To find which of 11 crystals with the cubic perovskite structure that contain oxygen came to an elastic constant C12 of 75.9 GPa, within 2.0 GPa, candidates were calculated singly in VASP 6.6.1 with PBEsol. Values of mean nearest-neighbour distance from earlier calculations were available for all candidates and are given below.

```
candidate	mean nearest-neighbour distance (Å)
YAlO3	1.991
SrZrO3	2.238
SrTaO3	2.178
BaZrO3	2.264
SrVO3	2.066
CsSbO3	2.239
PbBiO3	2.336
GeSnO3	2.171
MgTaO3	2.148
ZrGeO3	2.215
CaGeO3	2.025
```

Earlier results for crystals with the cubic perovskite structure that contain oxygen showed that those with a larger mean nearest-neighbour distance mostly had a lower elastic constant C12, and this guided the choice of candidates.

The first candidate was CaGeO3, whose elastic constant C12 came out as 117.3 GPa.

Too high. The search moved to a larger mean nearest-neighbour distance and chose CsSbO3, at 2.239 Å, which gave 68.5 GPa.

Taking a linear estimate through the two latest results, the target corresponded to a mean nearest-neighbour distance of about 2.207 Å. ZrGeO3 came nearest with 2.215 Å and gave 85.6 GPa.

Drawing a straight line through the previous two results pointed to a mean nearest-neighbour distance of about 2.229 Å. Among those left, SrZrO3 (2.238 Å) was closest. Its result was 75.2 GPa.

The crystal therefore met the requirement, and the search stopped here.